Using optB86b-vdW in VASP 6.6.1, we determine at which pressure the lattice parameter c of BaAl4 (I4/mmm) comes to 11.173 Å, within 0.010 Å. Calculations are available only at the following settings: 0, 2, 4 and 6 GPa.

The search starts at 0 GPa, and the value there is 11.272 Å. Because pressure usually shortens the lattice parameters, a result that is too high tells us which side to search on. The next run uses 4 GPa and gives 11.089 Å. Drawing a straight line through the last two points gives about 2.2 GPa for the target. The nearest setting we can use is 2 GPa. It gives 11.170 Å. This is within the tolerance, so the search ends here.